For AuPdSn4Sb4 (C222), the strain along [010] under uniaxial stress is sought at which the volume per atom equals 24.835 Å³ to within 0.020 Å³. The runs were made in VASP with PBEsol. Only the settings -1.2, 0, +1.2 and +2.4 % are available for the runs.

A first run was made at 0 %, giving 24.713 Å³. It is known that stretching a crystal usually gives it more volume. As the current value is too low, +1.2 % is chosen for the next run, and a value of 24.839 Å³ is obtained. This agrees with the target of 24.835 Å³ within the tolerance. The search is therefore completed, after two runs. Interpolation between the runs places the exact value of 24.835 Å³ at about +1.16 %.